The question was at which biaxial strain in the (0001) plane the band gap of LiI (wurtzite) reached 6.456 eV, within 0.010 eV. We answered it with G0W0@PBE calculations in VASP 6.6.1. The crystal structures had been relaxed with PBE before these calculations. The answer had to come from runs at -1.2, 0, +1.2 and +2.4 %. Those were the only settings allowed.

The first run was at 0 %. It gave 6.430 eV. The value lay below the target. One run could not tell us which way to move. At -1.2 %, we got 6.462 eV. That fell within the tolerance. No further run was needed.